Using SIESTA 5.4.2 with LDA, the search determines the share of P replaced by As at which the volume per atom of GaP (zinc blende) equals 21.802 Å³, within a tolerance of 0.100 Å³. Calculations are limited to a fixed set of settings, namely 0, 25, 50, 75 and 100 %.

The initial run is made at 100 % and returns 22.526 Å³.

With the starting setting at the edge of what is available and its result above the target, the search can only proceed in one direction. It moves to 50 %, where the calculation returns 21.185 Å³.

A straight line through the last two runs reaches the target at about 73 %. The nearest available setting is 75 %, which gives 21.846 Å³.

This meets the target within the allowed tolerance, and the search ends with three runs in total.